The aim of this search is to find the biaxial strain in the (010) plane at which the mean nearest-neighbour distance of Sc7InN8 (C2/m) reaches 2.222 Å, within 0.001 Å. The question is answered with PBE calculations in the unnamed plane-wave code. For this question, the available settings are -1, -0.5, 0, +0.5 and +1 %. Runs at any setting in between cannot be made.

At 0 %, the first run gives a value of 2.235 Å.
Stretching a crystal usually moves its atoms apart, as is known from physics. With the current value too high, this fixes the side on which the next setting lies, and -1 % was therefore run. Its result was 2.222 Å.
With this result the target of 2.222 Å is met within the tolerance, and the search ends.